## Setting the entropy at 298 K of Li2Te (antifluorite) by adjustment of share of Li replaced by Na

At which share of Li replaced by Na does the entropy at 298 K of Li2Te (antifluorite) come to 41.88 J/(K·mol of atoms), within 0.60 J/(K·mol of atoms)? Calculations with PBEsol, performed in Quantum ESPRESSO, are used to answer this. Calculations are available only at the following settings: 0, 25, 62.5, 75 and 100 %.

At 25 %, the initial run gives 33.95 J/(K·mol of atoms). The result lies below the target. To establish the direction, a second run is carried out at 75 %, which yields 40.01 J/(K·mol of atoms).

From a straight line through the previous two points, the target should be reached at roughly 90 %. The next run, at 100 %, gives 41.62 J/(K·mol of atoms). The result agrees with the target of 41.88 J/(K·mol of atoms) within the tolerance, so no further runs are needed.

The table below lists each run described above, in the order performed.

```
share replaced (%)  entropy at 298 K (J/(K·mol of atoms))
25                                                  33.95
75                                                  40.01
100                                                 41.62
```